# Searching crystals that contain gallium for a target band gap

We look for a crystal among 8 crystals that contain gallium with a band gap of 1.1 eV. A result within 0.1 eV counts. Each candidate is calculated on its own with PBE in SIESTA 5.4.2.

The mean atomic mass of each candidate is already known. It is listed below.

```
candidate         mean atomic mass (u)
GaNi2Bi (Pmn2_1)                 99.02
AlGaAsN (P-6m2)                  46.41
Ga3As2P (P6_3mc)                 65.00
BaGaAg2 (R-3m)                  105.70
Ga2In3As2P3 (Cm)                 72.67
GaInTe3 (C2/m)                  113.47
GaInO3 (R-3c)                    46.51
SrScGaO4 (I4mm)                  38.04
```

For crystals that contain gallium, earlier results show that the mean atomic mass and the band gap mostly move in opposite ways. So a higher mean atomic mass points to a smaller band gap. I chose candidates with this in mind.

Our first candidate is Ga3As2P, with a calculated band gap of 0.6 eV.

That value is too low. We move to a lower mean atomic mass and take GaInO3, whose mean atomic mass is 46.51 u. The result is 1.1 eV.

That matches the target of 1.1 eV within the tolerance. The search ends with this crystal.